A crystal with an ionisation energy of 4.771 eV, to within 0.200 eV, is to be found among 9 films with (110) faces. Each candidate is calculated in turn with r2SCAN in VASP. The geometries were taken from an earlier relaxation with LDA. Values of the band gap from earlier calculations are given below for all candidates.

```
candidate    crystal structure                     film  band gap (eV)
ZrSnS4(110)               Imma                    7.6 Å          1.230
NbBO4(110)            I4_1/amd                    8.7 Å          3.206
CaO(110)             rock salt                   13.3 Å          2.687
TiO2(110)             P4_2/mnm                   12.9 Å          2.471
Si2N2O(110)                  –   14 Å, N at the surface          4.330
Na2S(110)         antifluorite                   20.3 Å          2.967
SrO(110)             rock salt                    9.0 Å          2.061
InSb(110)                    –  11 Å, Sb at the surface          0.800
HfO2(110)               rutile                   13.5 Å          4.246
```

For films with (110) faces, earlier results indicate that the band gap and the ionisation energy mostly rise together. Candidates were therefore chosen on this basis.

HfO2(110) is calculated first. An ionisation energy of 7.662 eV is obtained. Since the value is too high, a candidate with a smaller band gap is chosen. TiO2(110) (2.471 eV) gives 7.767 eV. For TiO2(110), the value moves away from the target, which shows that the band gap is not the only factor. The search is continued nonetheless. A crystal with a smaller band gap is required, as the last value is too high. InSb(110), whose band gap is 0.800 eV, yields 4.715 eV. The target 4.771 eV is thereby met, so this crystal was taken as the one looked for.